This search runs through 12 crystals that contain zirconium one by one. It stops at a density of 12.2 g/cm³, within 0.3 g/cm³. All calculations use PET-MAD-S 1.6 in UPET 0.3.1. The mean atomic mass of all candidates is already at hand:

```
candidate,structure,mean atomic mass (u)
ZrTaSi2,R-3m,82.09
ZrHf2NbN4,Cmmm,74.64
SrZrO3,I4/mcm,45.37
ZrHf3N4,C2/m,85.34
Zr4AlN3,P6_3/mmc,54.24
Zr4HfC2N3,Cm,60.94
ZrTi3O8,Amm2,30.23
ZrGe,Cmcm,81.93
ZrHfNb2N4,Pmm2,63.94
ZrMo2N3,P-6m2,54.19
Zr3HfRe8,P3m1,161.82
Zr2HfNb2N5,R3m,61.68
```

The choice is guided by earlier results for crystals that contain zirconium. There, a higher mean atomic mass usually means a higher density.

The first candidate is SrZrO3. Its density comes out at 5.4 g/cm³.

That is too low. The next candidate has a higher mean atomic mass: ZrHf3N4, at 85.34 u. It gives 12.0 g/cm³.

This is the crystal sought. The search ends after two runs.